Search for a target ionisation energy among films with (100) faces

The question is which of 8 films with (100) faces has an ionisation energy within 0.100 eV of 4.463 eV. HISS calculations in the unnamed code are done for one candidate at a time. The geometries were taken from earlier relaxations with r2SCAN.

The table below lists the band gap of each candidate, taken from earlier calculations.

```
candidate         crystal structure    film  band gap (eV)
RhP2(100)                    P2_1/c  15.8 Å           0.44
Ag2S3(100)                     Fdd2  15.0 Å           2.22
MgNb2S4(100)                   Pnnm   5.7 Å           0.80
CaPdBN(100)                  P4/nmm   9.3 Å           0.34
BaSrCa2Sb2O(100)               I4mm   9.6 Å           0.70
V2O5(100)                      Pmmn   3.5 Å           4.80
FeAsSe(100)                  P2_1/c  10.7 Å           1.38
Mg4NiO5(100)                   C2/m  12.8 Å           0.98
```

For films with (100) faces, earlier results indicate that the ionisation energy is mostly higher when the band gap is larger. This rule guided the next choice.

Starting with Ag2S3(100), the calculated ionisation energy is 6.243 eV. The value is above the target, and MgNb2S4(100), with a smaller band gap of 0.80 eV, is tried next. It gives 4.495 eV. Since the result agrees with 4.463 eV, this crystal is the one that was looked for.